Screening maximum zone-centre phonon frequencies without LO shift of crystals of space group R3m

Using PET-MAD-S 1.6 in UPET, candidates from 15 crystals of space group R3m are calculated one after the other until one has a maximum zone-centre phonon frequency without LO shift within 20.0 cm⁻¹ of 283.0 cm⁻¹.

Earlier calculations already give the volume per atom of every candidate, listed below.

```
candidate    volume per atom (Å³)
Hg5Te2Se2S                  31.29
Ga7Sb6As                    28.03
Ga7AsP6                     20.57
Ti2Pt2SiGe                  17.16
CuPb4Se4S4                  26.57
Hg5Te4S                     33.64
Pd5SiSn                     16.58
Si9Ge5                      21.03
ZrHf4CN4                    11.92
Y2Hf3PC4                    14.99
Si6GeC3                     13.93
Ta2NbWC4                    10.96
TiNb3WC5                    10.89
GaAlSb2                     29.23
Zn2Cd2Te3Se                 30.17
```

Previous data on crystals of space group R3m link a larger volume per atom to a lower maximum zone-centre phonon frequency without LO shift in most cases, and that steers which candidate comes next. The search starts with Si9Ge5, whose maximum zone-centre phonon frequency without LO shift comes out at 491.7 cm⁻¹. With the value too high, Zn2Cd2Te3Se comes next for its larger volume per atom of 30.17 Å³, and it gives 214.2 cm⁻¹. The two most recent results, joined by a straight line, point to a volume per atom of roughly 27.90 Å³. Ga7Sb6As, with 28.03 Å³, is the nearest remaining candidate, and its calculation gave 255.2 cm⁻¹. The linear estimate from the last two results is a volume per atom of about 26.58 Å³. Of the crystals left, CuPb4Se4S4, at 26.57 Å³, is nearest, and it gives 289.5 cm⁻¹. Close enough to 283.0 cm⁻¹. This crystal is the one, found after four runs.